Our task is to find the thickness of a film with (0001) faces that brings the electron affinity of ZnSnO3 (R-3) to 5.067 eV, within 0.050 eV. Each trial is a calculation with PBEsol, run in GPAW. The choice is restricted. Runs are possible at 4.7, 9.4, 14 and 18.7 Å, and not at values in between.

At 4.7 Å, the starting point, the value comes out as 4.221 eV. The opening run, at one extreme of the settings, fell short of the target. Because of this, only settings on one side are left. We try 14 Å next and obtain 5.057 eV. This is within the tolerance of the target, so the search ends after two runs.